### How I picked one of the films that contain gold for its work function

I searched 14 films that contain gold for a work function of 5.1 eV, with a tolerance of 0.1 eV, calculating one candidate at a time with PBEsol in VASP. Here is the mean nearest-neighbour distance for each candidate, taken from earlier calculations:

\begin{tabular}{lrrr}
\hline
candidate & crystal structure & film & mean nearest-neighbour distance (Å) \\
\hline
AuPdSn8(010) & – & 12 Å, Sn at the surface & 2.770 \\
Cu3Au(11-20) & R-3m & 8.1 Å & 2.470 \\
La2InAu3(110) & – & 8 Å, In at the surface & 2.854 \\
Al2Au(111) & antifluorite & 6.9 Å & 2.573 \\
Au2PdSn3(110) & – & 15 Å, Pd at the surface & 2.827 \\
AuPt3(001) & C2/c & 9.1 Å & 2.746 \\
Al2CuAu(001) & P2\_1/m & 6.3 Å & 2.467 \\
Ag2AuO6(001) & – & 7 Å, Ag at the surface & 2.074 \\
CuAu(100) & Pmmn & 5.6 Å & 2.516 \\
In4AuPdSb4(010) & C222 & 17.7 Å & 2.792 \\
CdAuSn2(10-10) & P-3m1 & 15.6 Å & 2.794 \\
Cu2AgAuSn2(100) & I4mm & 8.2 Å & 2.620 \\
ZrHfAu(001) & – & 12 Å, Zr at the surface & 2.911 \\
In2AuSb2(001) & P2/c & 5.7 Å & 2.721 \\
\hline
\end{tabular}

In earlier results for films that contain gold, the ones with a larger mean nearest-neighbour distance mostly had a smaller work function, which is what I used here.

For Au2PdSn3(110), my first candidate, the work function is 4.3 eV.

The value is too low, so Cu2AgAuSn2(100) is tried next for its smaller mean nearest-neighbour distance of 2.620 Å. It gives 4.4 eV.

To bring the value up, Al2CuAu(001) is chosen for its smaller mean nearest-neighbour distance (2.467 Å). Result: 4.7 eV.

That is too low. The next candidate has a smaller mean nearest-neighbour distance. It is Ag2AuO6(001), at 2.074 Å, and it gives 6.6 eV.

So the search ends without a result this time. Given what I've computed and the rule I followed, a mean nearest-neighbour distance between 2.074 Å and 2.467 Å is what I'd need, but there's no untried candidate left in that range. The value that came closest was that of Al2CuAu(001), 4.7 eV, and that was after four runs.